## Matching a target band gap in RbI (rock salt) through the pressure

At what pressure does RbI (rock salt) get a band gap of 3.95 eV, within 0.02 eV? Calculations with PBEsol in VASP 6.6.1 answer that. As for the grid, it covers 0, 1, 2 and 4 GPa and nothing in between, since no other settings could be run.

First try: 0 GPa, which gives 3.79 eV. With the first run at the end of the range already too low, the search could only move one way. Running 2 GPa gave 4.06 eV. From a linear estimate through the last two runs, the target should be near 1.2 GPa. The closest available setting, 1 GPa, gives 3.94 eV. Close enough: the result is within tolerance, and three runs were needed in total.